The biaxial strain in the (001) plane is varied until the longitudinal speed of sound of AlGa2BN4 (P-42m) comes to 9.04 km/s, within 0.01 km/s. The runs use PBEsol in Quantum ESPRESSO. Runs can only be done at 0, +0.75, +1.5 and +2.25 %.

At +0.75 %, the first value is 8.98 km/s.

This is below the target, and one run cannot tell which way to move. A second run at +2.25 % gives 8.85 km/s.

A linear estimate from the last two runs points to about +0.06 %. The closest setting on offer is 0 %. It gives 9.05 km/s.

This is within the tolerance. The search is complete.